Biaxial strain in the (010) plane needed for a given volume per atom in Be3Cu (C2/m)

Question: at which biaxial strain in the (010) plane does the volume per atom of Be3Cu (C2/m) reach 8.75 Å³, within 0.01 Å³? Calculations with PET-OMat-S in UPET answer it. Only the settings -3, -2, -1 and 0 % are available for runs.

The first run, at 0 %, gives 8.79 Å³.

-1 % is chosen next, because the value is too high and stretching a crystal usually gives it more volume. It gives 8.75 Å³.

The result is close enough to 8.75 Å³, and the search is complete after two runs.